Finding the biaxial strain in the (0001) plane at which the minimum direct gap of SiGe (R-3m) is 0.288 eV, within 0.010 eV, took several PBE calculations in VASP 6.6.1, which I describe below. The settings open to us are -2, -1, 0 and +1 %, and no other values can be run.

The first run, at -2 %, gave 0.546 eV. Because the run at the end of the range already gave too high a value, the remaining candidates all lay on one side of it. Of those, -1 % was next, and it gave 0.484 eV.

Since the last step helped but did not go far enough, I pushed on to 0 %, where the result was 0.394 eV. A straight line through the last two runs reaches the target at about +1.2 %, and the nearest setting available is +1 %, which gave 0.286 eV. Since this lies within the tolerance, the search was complete after four runs.

All of the runs described so far are listed below, from first to last.

```
strain (%),minimum direct gap (eV)
-2,0.546
-1,0.484
0,0.394
1,0.286
```